### Search over strain along [110] under uniaxial stress for a wanted density of states near the Fermi level of Ti2Ag (I4/mmm)

Here the strain along [110] under uniaxial stress is varied until the calculated density of states near the Fermi level of Ti2Ag (I4/mmm) lies within 0.01 states/eV per atom of 0.65 states/eV per atom. All runs use PW91 in FLEUR. Before these calculations, the crystal structures had been relaxed with a different method, LDA. Runs are possible only at the following settings: -1.5, 0, +1.5 and +3 %.

A first calculation at -1.5 % yields 0.77 states/eV per atom. With the starting setting at the edge of what is available and its result above the target, the search can only proceed in one direction. It moves to +1.5 %, where the calculation returns 0.69 states/eV per atom. Drawing a straight line through the two most recent results puts the target near +3.0 %, so the next run uses the closest available setting, +3 %, and obtains 0.65 states/eV per atom. Since the result falls inside the tolerance, the search is complete after three runs.